We want to find the biaxial strain in the (001) plane at which the mean nearest-neighbour distance of InTe (C2/m) reaches 2.8534 Å, within 0.0030 Å. To answer this, we run PBE+D3(BJ) calculations in CP2K 2026.2. We are restricted here to a fixed set of settings, namely -4.5, -3, -1.5 and 0 %.

Our starting point is 0 %. There the result is 2.8907 Å.

We know that stretching a crystal usually moves its atoms apart. With the current value too high, this points to −1.5 % as the next setting, and the run there gives 2.8733 Å.

If we draw a straight line through the last two results, it meets the target near −3.2 %. We therefore run at −3 %, the closest available setting, and obtain 2.8551 Å.

This value is close enough to the target, so the search is finished.